Goal: find the biaxial strain in its plane at which ZrTiTe2N (single layer) has a film height of 6.408 Å, give or take 0.005 Å. Method: PBEsol in VASP. For this check, the available settings are -0.75, 0, +0.75 and +1.5 %, so the answer has to come from one of those.

At 0 % the result is 6.377 Å. That's too low, and one run doesn't show which way to go, so the next is at +0.75 %. It gives 6.345 Å.

A straight line through the last two runs reaches the target at about −0.73 %. The nearest available setting is −0.75 %, which gives 6.410 Å. Good enough. The search ends here, after three runs in total.